## Pressure needed for a given mean nearest-neighbour distance in HfCo5NiGe6 (Cmm2)

The aim is to find the pressure at which HfCo5NiGe6 (Cmm2) has a mean nearest-neighbour distance of 2.3900 Å, within 0.0030 Å. Method: MACE-MPA-0 in MACE. The available settings are 0, 5, 10 and 15 GPa, and no others can be run.

The search starts at 0 GPa, with a result of 2.4450 Å. So far the result is too high. Because pressure usually brings the atoms closer together, the search moves to 10 GPa, which gives 2.4064 Å. A straight line through the last two runs reaches the target at about 14.2 GPa. The nearest available setting is 15 GPa, which gives 2.3904 Å. This meets the target of 2.3900 Å within the tolerance, and the search ends after three runs.